The task is to find the pressure that brings the lattice parameter c of Pd3Pt5Si8 (Pm) to 11.877 Å, within 0.004 Å. Each run is a calculation with PBEsol in VASP 6.6.1. Runs are possible only at the settings 0, 1.5, 3 and 4.5 GPa.

A first calculation at 0 GPa yields 11.932 Å. The value so far is too high. We know that pressure usually shortens the lattice parameters. This tells us which side to search. The next setting is 3 GPa, and it gives 11.876 Å. The tolerance is met. The search took two runs. Interpolation between the calculated points gives about 2.95 GPa for exactly 11.877 Å.